We look for the pressure that brings the band gap of NaCl (rock salt) to 5.60 eV (tolerance 0.02 eV), calculating with PBE in FLEUR MaX-R8.1. Structures come from an earlier relaxation with r2SCAN. The calculations can be run at 0, 1, 2, 3 and 4 GPa and at no other settings.

We start at 0 GPa and obtain 5.22 eV. Since the first run already sat at the end of the range and fell short of the target, only settings on one side are left. Next is 1 GPa: 5.36 eV. A linear estimate from the last two points puts the target near 2.7 GPa. We run at 3 GPa, the closest setting, and get 5.60 eV. With this result inside the tolerance, the search is complete.